For TiSnPb2O6 (I4mm), the biaxial strain in the (001) plane is sought that gives a mean nearest-neighbour distance of 2.082 Å, with a tolerance of 0.001 Å. All runs use PBEsol in VASP 6.6.1. The available settings are limited to -0.8, 0, +0.8 and +1.6 %, and each run uses one of these.

Starting at 0 %, the calculation yields 2.076 Å.

At this stage the result is too low, and stretching a crystal usually moves its atoms apart. Setting +0.8 % is therefore run next. It gives 2.082 Å.

The value is within the tolerance, which ends the search after two runs.